This part of the data set records a search for the biaxial strain in the (001) plane that brings the density of ZrHfO4 (I4_1/a) to 7.994 g/cm³, to within 0.020 g/cm³, using calculations with PBE in GPAW. Runs can be carried out at 0, +1, +2 and +3 % and at no other settings.

At 0 %, the starting point, the calculation yields 8.112 g/cm³. The result up to here was too high. Given that stretching a crystal usually lowers its density, the appropriate next setting was +1 %, and it gave 7.984 g/cm³. The result falls within the tolerance around the target 7.994 g/cm³, which ended the search after two runs. Between the runs, exactly 7.994 g/cm³ would correspond to about +0.92 %, as estimated by interpolation.